## Finding the pressure that gives YGa2 (P6/mmm) a target lattice parameter a

We ask at which pressure the lattice parameter a of YGa2 (P6/mmm) reaches 4.2022 Å, within 0.0010 Å. We answer this with PET-OMat-S calculations in UPET. Calculations are available only at 0, 1, 2 and 4 GPa.

Our first run uses 2 GPa and returns 4.1991 Å. The current result is too low. It is known that pressure usually shortens the lattice parameters. This points to 1 GPa, which yields 4.2026 Å. The search is complete after two runs, as this result lies within the tolerance.